Calculations with PBE in VASP were used to find the strain along [1-100] under uniaxial stress at which the transverse strain of Al10WMo (P312) is 0.21 %, within 0.02 %. There are no runs outside -1, -0.5, +0.5 and +1 %, so intermediate settings cannot be checked.

I began at +0.5 % and got -0.10 %. Current result: too low. A crystal that is stretched in one direction usually shrinks across it, so the correction points one way, and -1 % is the next run. It gives 0.20 %. That is within the tolerance of the target, so the search stops here after two runs.